A target shear modulus of 93.4 GPa for GaInN2 (R-3m), within 0.5 GPa, is approached by varying the strain along [0001] under uniaxial stress, with each run computed using PBEsol in Quantum ESPRESSO. Calculations were restricted to 0, +1, +2 and +3 %.

A value of 95.4 GPa results from the initial calculation at 0 %.

The value from the first run at an extreme setting was found to be too high, which left settings on one side only. +2 % was taken next and gave 90.1 GPa.

A linear estimate from the last two runs places the target near +0.8 %, so the closest available setting, +1 %, is used next and yields 93.1 GPa.

With this value, the target of 93.4 GPa is reached within the tolerance after three runs, and the search was stopped.